Among 13 crystals that contain tin, one with a phonon-limited resistivity at 300 K of 69.9 μΩ cm within 1.0 μΩ cm is sought. Each candidate is calculated separately using r2SCAN in the unnamed plane-wave code. The table below lists the Drude plasma energy of each candidate, taken from earlier calculations.

| candidate | structure | Drude plasma energy (eV) |
|---|---|---|
| ZrNi4Sn | F-43m | 2.326 |
| InNiAuSn | P3m1 | 7.026 |
| ScHfSn | P4/nmm | 2.793 |
| CuSnSb | Pmn2_1 | 5.958 |
| SnP | I4mm | 7.417 |
| InAuPdSn | P3m1 | 7.136 |
| SnSb | rock salt | 8.662 |
| Ni3CuSn2 | P6/mmm | 4.626 |
| Cu4AuSn | F-43m | 7.285 |
| InCuSn | R-3m | 7.334 |
| NiAuPdSn | P3m1 | 4.849 |
| SnAs | rock salt | 8.807 |
| Cu4PdSn | F-43m | 6.080 |

For crystals that contain tin, earlier results indicate that the phonon-limited resistivity at 300 K is mostly lower when the Drude plasma energy is higher. This rule guided the next choice.

1. CuSnSb is calculated first. Its phonon-limited resistivity at 300 K is 18.6 μΩ cm.
2. Since the value is too low, the next candidate should have a lower Drude plasma energy. ZrNi4Sn (2.326 eV) is chosen and gives 69.7 μΩ cm.

This is the crystal being searched for, and the search ends after two runs.